Here we're looking for the pressure that gives MgF2 (rutile) a minimum direct gap of 8.25 eV, within 0.03 eV. The calculations are done with r2SCAN in VASP. The runs are limited to 0, 2.5, 5 and 10 GPa, with nothing in between.

First try: 0 GPa, which gives 8.11 eV. Too low on the first try, and that was at the end of the range, so there is nothing further in that direction. We go to 5 GPa, which comes out at 8.41 eV.

A straight line through the last two runs hits the target at about 2.3 GPa. The nearest setting we can use is 2.5 GPa, which gives 8.26 eV. So we're within the tolerance, and that ends the search.